The 13 crystals of space group I4/mcm are searched for an elastic constant C44 of 27 GPa, within 2 GPa, by calculating one candidate at a time with PET-MAD-S 1.6 in UPET.

The table lists the volume per atom of each candidate, as obtained in earlier calculations.

| candidate | volume per atom (Å³) |
|---|---|
| V4MoSi3 | 13.27 |
| KHBr2 | 27.71 |
| Th2Sn | 30.46 |
| Al5Pt | 16.52 |
| KClF4 | 16.73 |
| NaGaTe2 | 28.98 |
| Th2Al | 28.27 |
| Al5Cu | 15.95 |
| Th2Zn | 26.70 |
| Al5Pd | 16.66 |
| Th2Ag | 27.91 |
| RuSn2 | 19.51 |
| RuGe2 | 15.45 |

In earlier results for crystals of space group I4/mcm, the elastic constant C44 is mostly lower where the volume per atom is larger. Candidates are chosen accordingly.

The first candidate is Al5Pt, with an elastic constant C44 of 52 GPa. Too high, hence a larger volume per atom. Th2Zn, at 26.70 Å³, gives 28 GPa. With the result inside the tolerance of the target, this crystal is the one sought. The search took two runs.